Which of 15 crystals of four elements has a maximum zone-centre phonon frequency without LO shift of 219.0 cm⁻¹, within 20.0 cm⁻¹? The maximum zone-centre phonon frequency without LO shift is calculated for one candidate at a time with PET-MAD-S 1.6 in UPET. The table below gives the mean atomic mass of every candidate, which is known in advance.

```
candidate    structure  mean atomic mass (u)
TiTa3WC5          Imm2                    83
TiRe3Te4S4         R3m                   104
Ga3In2SbAs4        R3m                    86
TiRuWC           P-6m2                    86
BaSrLi2Cl6      P4/mmm                    45
Rb2YTe2F          Cmmm                    89
Sr2Li2AsP         Pmm2                    49
YGaIn2N4          P3m1                    56
GeSnTeSe        P4/mmm                    99
CuAuPdSn2         P3m1                   121
MgAu2GeSe4       I-42m                   101
Zr2Rh2BiSb         R3m                   120
Ga3AsPN             Cm                    55
YAl3In2N6         P3m1                    40
Hf2SeSCl4       P4/mmm                    76
```

For crystals of four elements, earlier results suggest that the maximum zone-centre phonon frequency without LO shift is mostly lower where the mean atomic mass is higher. The choice of candidates follows this trend.

Starting with TiTa3WC5, the maximum zone-centre phonon frequency without LO shift comes out at 620.8 cm⁻¹.

To bring the value down, a crystal with a higher mean atomic mass is chosen: CuAuPdSn2, at 121 u. It gives 195.0 cm⁻¹.

Joining the last two results with a straight line points to a mean atomic mass of roughly 119 u. Of those left, Zr2Rh2BiSb, at 120 u, is nearest. It gives 215.6 cm⁻¹.

That matches the target of 219.0 cm⁻¹, and the search stops with this crystal.